Target ionisation energy: a search among single layers

Which of these 11 single layers has an ionisation energy of 6.892 eV, to within 0.100 eV? We find out by calculating candidates one after another with rSCAN in VASP. Before these calculations, the structures were relaxed with a different method, r2SCAN.

We already have the band gap of every candidate from earlier calculations. The table sums it up.

```json
[
  {"candidate": "ZnSiCl6", "band gap (eV)": 4.376},
  {"candidate": "Zn3SiPb2Cl18", "band gap (eV)": 1.836},
  {"candidate": "Bi2Sb4Se9", "band gap (eV)": 0.752},
  {"candidate": "ZnPbCl6", "band gap (eV)": 2.112},
  {"candidate": "SbBrO", "band gap (eV)": 2.019},
  {"candidate": "GaTeCl", "band gap (eV)": 2.696},
  {"candidate": "BiBrO", "band gap (eV)": 2.826},
  {"candidate": "GaIn5Te6", "band gap (eV)": 1.697},
  {"candidate": "ZrSn2S6", "band gap (eV)": 1.323},
  {"candidate": "BiSbBr2O2", "band gap (eV)": 2.100},
  {"candidate": "Bi2Sb4Te9", "band gap (eV)": 0.905}
]
```

Within single layers, the ionisation energy is mostly higher when the band gap is larger, based on earlier results. We lean on that here.

1. For the first candidate, Bi2Sb4Te9, the ionisation energy is 5.319 eV.
2. Too low. Next is GaTeCl, whose band gap is larger at 2.696 eV, and it gives 6.931 eV.

So this is the one, and the search ends here.